The task is to find, among 12 crystals of space group C2, a crystal with a band gap of 3.948 eV, within 0.100 eV. We calculate the band gap for one candidate after another, with PBEsol in Quantum ESPRESSO. Earlier calculations provide the formation energy of every candidate, which we collect here.

```
candidate	formation energy (eV/atom)
KNa2Ti2AgO6	-2.210
ScInSi2O7	-2.804
Hf2SiGeO8	-2.792
LaY3Ta2Nb2O16	-3.292
AuAsP2Se7	0.083
HfCoNiSi2	-0.809
TaNb3N4	-1.347
Cs2GePbO4	-1.532
Rb2GePbO4	-1.514
Al2BBiO6	-2.368
NaLiTaNbO6	-2.626
K2GePbO4	-1.603
```

For crystals of space group C2, earlier results suggest a simple trend: the formation energy and the band gap tend to move in opposite directions, so a higher formation energy mostly means a smaller band gap. We let this trend guide the search.

For Hf2SiGeO8, the first crystal we calculate, the band gap is 4.693 eV. We are above the target, and a crystal with a higher formation energy comes next: Al2BBiO6, at −2.368 eV/atom. Its result is 3.474 eV. A linear estimate gives a formation energy of about −2.533 eV/atom. Among the remaining candidates, NaLiTaNbO6 comes closest at −2.626 eV/atom. It gives 3.939 eV. The result lies within the tolerance, which makes this the crystal sought. No further candidates need to be checked.